# Share of Zr replaced by Sn as a means of setting the formation energy of Zr3GeO8 (I-42m)

At which share of Zr replaced by Sn does the formation energy of Zr3GeO8 (I-42m) come to -3.045 eV/atom, within 0.070 eV/atom? This question is addressed by PBE calculations performed with VASP. Runs are available exclusively at 0, 33.3, 66.7 and 100 %, and no intermediate settings were examined.

An initial run at 66.7 % yields -1.996 eV/atom. With the result too high and only one point available, the trend cannot be inferred, so we also calculate at 0 %, obtaining -3.001 eV/atom. This value meets the target within the tolerance, and no further calculations are required.